We want to find the pressure that brings the lattice parameter c of K3NaCu4Mo4N8 (I-4m2) to 12.085 Å, with a tolerance of 0.030 Å, using PET-OMAD-S calculations in UPET. Only the settings 0, 1.5, 3, 4.5 and 6 GPa are open to calculation, so the search proceeds over this list alone.

At 4.5 GPa, the starting point, the result is 11.644 Å. So far the value is too low. Since pressure usually shortens the lattice parameters, the next setting should lie on the side that corrects this, and we therefore try 1.5 GPa, which gives 11.912 Å. A linear estimate from the last two points puts the target at roughly −0.4 GPa, so the next run is at 0 GPa, the nearest setting we can use. It yields 12.077 Å. This is within the tolerance of the target, so the search ends here.